### Screening of crystals of space group P3m1 for a target maximum zone-centre phonon frequency without LO shift

This section searches 11 crystals of space group P3m1 for a maximum zone-centre phonon frequency without LO shift of 696.4 cm⁻¹ within 20.0 cm⁻¹, calculating one candidate at a time with PBE in Quantum ESPRESSO. The following table lists the candidates together with their volume per atom, taken from earlier calculations.

| candidate | volume per atom (Å³) |
|---|---|
| GaAgO2 | 13.954 |
| Al2GaAs3 | 23.608 |
| MgCd2Te3 | 35.745 |
| MgHgS2 | 25.002 |
| AuSbTeSe | 26.333 |
| Ga2CO | 12.799 |
| YGaN2 | 15.133 |
| Si3SnC4 | 11.915 |
| ZnCdTe2 | 32.882 |
| RbKGeF6 | 16.394 |
| ScGaIn2N4 | 14.632 |

The selection relies on a trend found earlier for crystals of space group P3m1: a larger volume per atom mostly accompanies a lower maximum zone-centre phonon frequency without LO shift. The first calculation, for AuSbTeSe, yields a maximum zone-centre phonon frequency without LO shift of 134.0 cm⁻¹. This is too low, so a crystal with a smaller volume per atom is taken next: Si3SnC4, with a volume per atom of 11.915 Å³. It gives 880.2 cm⁻¹. A straight line through the last two results places the target at a volume per atom of about 15.466 Å³. Of the remaining candidates, YGaN2 comes nearest (15.133 Å³), and it gives 612.3 cm⁻¹. A straight line through the two latest results reaches the target at a volume per atom near 14.123 Å³. With 13.954 Å³, GaAgO2 is the nearest remaining candidate and gives 701.3 cm⁻¹. This crystal is therefore the one sought, and the search ends.